The aim was to find the pressure at which the lattice parameter a of In12CuAg2Au (Pmm2) reached 4.6819 Å, within 0.0030 Å. Each run was a PBEsol calculation in SIESTA. The settings open to the runs were limited to 0, 0.5, 1 and 2 GPa.

A first run was made at 0 GPa, giving 4.7077 Å. The value so far was too high. Since pressure usually shortens the lattice parameters, the next run used 0.5 GPa, which gave 4.6975 Å. A straight line through the last two runs reached the target at about 1.26 GPa. The nearest available setting was 1 GPa, which gave 4.6904 Å. The straight line through the two latest points met the target at about 1.60 GPa. At 2 GPa, the nearest available setting, the result was 4.6766 Å. Between the adjacent settings 1 GPa and 2 GPa, the result passed through 4.6819 Å without either value landing within the tolerance. The recorded best was 2 GPa, with 4.6766 Å. On a straight line between the two results, the target would be reached at about 1.62 GPa.